The task is to pick, from 12 films with (11-20) faces, a crystal whose ionisation energy is 4.6 eV, within 0.1 eV. The ionisation energy is computed with PBEsol in VASP 6.6.1, one candidate after another. The band gap values below come from earlier calculations, one for each candidate.

| candidate | crystal structure | film | band gap (eV) |
|---|---|---|---|
| Mg2Cd3Te5(11-20) | R3m | 4.6 Å | 2.30 |
| ZnCd2Te2S(11-20) | P3m1 | 6.5 Å | 1.58 |
| In2SbAs(11-20) | R3m | 4.4 Å | 1.25 |
| Cd2H2BrClO2(11-20) | P3m1 | 7.4 Å | 2.80 |
| HgPbTeS(11-20) | R3m | 4.8 Å | 1.71 |
| MnZnSe2(11-20) | P3m1 | 4.0 Å | 0.91 |
| Mg2ZnCdO4(11-20) | R-3m | 7.7 Å | 0.48 |
| Si2PbC3(11-20) | P3m1 | 9.9 Å | 0.45 |
| CdSe(11-20) | wurtzite | 6.4 Å | 1.76 |
| GeSn2Te2Se(11-20) | P3m1 | 8.5 Å | 0.54 |
| CaAgAs(11-20) | P6_3/mmc | 8.8 Å | 0.23 |
| MgO(11-20) | wurtzite | 5.0 Å | 2.79 |

Earlier results for films with (11-20) faces suggest that a larger band gap usually goes with a higher ionisation energy, and we use that to guide the choice.

Starting with MgO(11-20), the calculated ionisation energy is 5.4 eV.

The value is above the target. A crystal with a smaller band gap is needed, so I took CdSe(11-20) (band gap of 1.76 eV), and it gives 5.9 eV.

With CdSe(11-20) the value went the wrong way, contrary to the expected trend. The band gap clearly does not determine everything. Since the result is too high, I moved to a crystal with a smaller band gap, namely CaAgAs(11-20) (0.23 eV), which gives 4.0 eV.

Drawing a straight line through the last two points, the target corresponds to a band gap near 0.71 eV. The nearest remaining crystal is GeSn2Te2Se(11-20) (0.54 eV), which gives 4.6 eV.

This crystal matches the target within tolerance, which ends the search.